Adjustment of biaxial strain in the (0001) plane to set the volume per atom of NaNO3 (R-3c)

The biaxial strain in the (0001) plane is sought at which NaNO3 (R-3c) has a volume per atom of 12.36 Å³, with a tolerance of 0.02 Å³. Calculations with PBEsol in VASP decide the question. Runs can be performed at -2.4, -1.2, 0, +1.2 and +2.4 %, and at no other setting.

At -1.2 % the calculation yields 12.29 Å³.

Present result: too low. Relevant relation: stretching a crystal usually gives it more volume. Next setting: +1.2 %. Result at +1.2 %: 12.53 Å³.

The linear estimate based on the last two runs is -0.5 %. At 0 %, the nearest setting available, the result is 12.41 Å³.

The search ends without a setting within the tolerance. The neighbouring settings -1.2 % and 0 % give results on either side of 12.36 Å³. The nearest result is that of 0 %, 12.41 Å³. A straight line between the two results gives the target at approximately -0.5 %.